# Screening point defects in crystals that contain silicon by substitution energy: a guide for beginners

Suppose we need a crystal with a substitution energy of 1.9 eV, within 0.1 eV, and we have 17 point defects in crystals that contain silicon to choose from. The substitution energy is calculated with r2SCAN in GPAW 26.7.0, one candidate at a time. The table below lists the change in volume per atom of all candidates, taken from calculations done earlier.

| candidate | crystal structure | defect | change in volume (%) |
|---|---|---|---|
| Si4SnC5 | P3m1 | Bi-doped, cell of 40 atoms | 1.319 |
| SiGe5 | P3m1 | P-doped, cell of 36 atoms | 0.264 |
| Ru4Si3Ge | R3 | Al-doped, cell of 32 atoms | -0.289 |
| CoSi | P2_13 | Ge-doped, cell of 32 atoms | 0.789 |
| SiGe | R-3m | Sn-doped, cell of 32 atoms | 1.507 |
| Si5Ge7 | P3m1 | Sb-doped, cell of 36 atoms | 1.862 |
| NbSiAs | P4/nmm | In-doped, cell of 24 atoms | 2.507 |
| Si3GeO8 | Cmmm | Al-doped, cell of 24 atoms | 1.788 |
| ZrSiS | P4/nmm | Sb-doped, cell of 24 atoms | 2.349 |
| SiC | P6_3mc | S-doped, cell of 32 atoms | 3.577 |
| Si5Ge2C | I-4 | Mg-doped, cell of 32 atoms | 1.797 |
| SrSiO3 | cubic perovskite | Ba-doped, cell of 40 atoms | 1.498 |
| Si3Ge3N8 | R3 | O-doped, cell of 28 atoms | 1.744 |
| Si3GeSnC3 | P3m1 | Sb-doped, cell of 32 atoms | 0.084 |
| SiGe3 | P3m1 | Al-doped, cell of 36 atoms | 0.399 |
| Si3Ge5 | P3m1 | As-doped, cell of 32 atoms | 0.397 |
| VSiC2 | P3m1 | Bi-doped, cell of 48 atoms | 2.553 |

For point defects in crystals that contain silicon, earlier results suggest that a larger change in volume per atom usually goes together with a higher substitution energy. This gives us a useful hint about which candidate to try next.

We begin with Ba-doped SrSiO3, whose substitution energy comes out as 1.6 eV. Since the result is too low, the next candidate should have a larger change in volume per atom. O-doped Si3Ge3N8, at 1.744 %, gives 0.8 eV. The rule of thumb did not work for O-doped Si3Ge3N8, whose result lies further from the target. The change in volume per atom is evidently not the whole story, and we keep searching. Since the result is too low, the next candidate should have a larger change in volume per atom. Bi-doped VSiC2, at 2.553 %, gives 4.0 eV. Estimate by straight line: change in volume per atom ≈ 2.022 %. Next Sb-doped Si5Ge7 (1.862 %): 1.0 eV. To bring the value up toward the target, we pick a crystal with a larger change in volume per atom, namely In-doped NbSiAs with 2.507 %. It yields 1.9 eV. That is close enough to 1.9 eV, which makes this crystal the one we wanted. We needed five runs to find it.